The task is to find the biaxial strain in the (0001) plane at which the mean nearest-neighbour distance of Ta2NbW2C5 (R-3m) reaches 2.2075 Å, within 0.0020 Å. This is answered by calculations with PET-MAD-S 1.6 in UPET. The settings for which runs can be made are limited to -3, -1.5, 0, +1.5 and +3 %. Values between or beyond these cannot be calculated.

A first run is made at +3 %. It gives 2.2215 Å. It is known that stretching a crystal usually moves its atoms apart. As the value so far is too high, the next setting lies on the side this indicates, and the run at +1.5 % gives 2.2081 Å. This is within the tolerance, and the search ends here.